This search looks for the pressure that gives BiClO (P4/nmm) a lattice parameter c of 7.052 Å, allowing 0.020 Å. All runs are done in Quantum ESPRESSO with PBE+D3(BJ). The available settings are restricted to 0, 2, 4 and 6 GPa.

Run 1 is made at 0 GPa. Result: 7.323 Å. With the result too high, the search turns to the side indicated by physics: pressure usually shortens the lattice parameters. Accordingly, 2 GPa is run next and returns 7.154 Å. By a linear estimate through the last two points, the target lies at about 3.2 GPa. The next run uses 4 GPa and yields 7.047 Å. That lies within the tolerance, so no further run is needed. Total: three runs.